Goal: find the pressure at which the band gap of Zn2CdSe2S (P3m1) reaches 2.27 eV, within 0.01 eV. Calculations with HSE06@PBE in GPAW. Structures were relaxed beforehand with PBEsol. Runs are possible only at 0, 0.5, 1 and 1.5 GPa.

Starting at 1.5 GPa: 2.31 eV.

Run one sat at the edge of the available settings and came out too high. With one side left to search, 0.5 GPa is next. Result: 2.25 eV.

The last two runs put the target at about 0.83 GPa on a straight line. The closest setting, 1 GPa, gives 2.28 eV.

The target is met within tolerance after three runs. No further runs.